Selecting among crystals that contain cadmium by effective electron mass

Among 11 crystals that contain cadmium, one with an effective electron mass of 0.42 mₑ, to within 0.01 mₑ, is sought. Each candidate is calculated in turn with r2SCAN in VASP 6.6.1.

The following values of minimum direct gap come from earlier calculations on the candidates.

```json
[
  {"candidate": "RbCdBr3 (P6_3/mmc)", "minimum direct gap (eV)": 3.4},
  {"candidate": "In2CdO4 (spinel)", "minimum direct gap (eV)": 1.6},
  {"candidate": "YInCd2O5 (P6_3/mmc)", "minimum direct gap (eV)": 1.4},
  {"candidate": "YNbCd2O6 (Cc)", "minimum direct gap (eV)": 3.2},
  {"candidate": "Cd2SiH2O5 (Imm2)", "minimum direct gap (eV)": 2.9},
  {"candidate": "Mg6CdO7 (I4/mmm)", "minimum direct gap (eV)": 3.7},
  {"candidate": "Cd3SeS2 (Imm2)", "minimum direct gap (eV)": 1.3},
  {"candidate": "RbKCd2F6 (Fm-3m)", "minimum direct gap (eV)": 3.8},
  {"candidate": "MgCd3S4 (Amm2)", "minimum direct gap (eV)": 2.0},
  {"candidate": "CdPb2Te3 (P-3m1)", "minimum direct gap (eV)": 1.2},
  {"candidate": "AlCd2AgS4 (I-42m)", "minimum direct gap (eV)": 1.8}
]
```

Earlier results for crystals that contain cadmium show that those with a larger minimum direct gap mostly have a larger effective electron mass. This trend guided the choice of candidates.

AlCd2AgS4 comes first and gives an effective electron mass of 0.20 mₑ. Since the value is below the target, YNbCd2O6 is chosen for its larger minimum direct gap of 3.2 eV. Its result is 0.66 mₑ. Too high, so the search moves to a smaller minimum direct gap. MgCd3S4, with 2.0 eV, gives 0.19 mₑ. A linear estimate from the last two results gives a minimum direct gap of about 2.6 eV. Of the remaining candidates, Cd2SiH2O5 (2.9 eV) is closest. It yields 0.42 mₑ. This is the crystal that was looked for, and the search ends.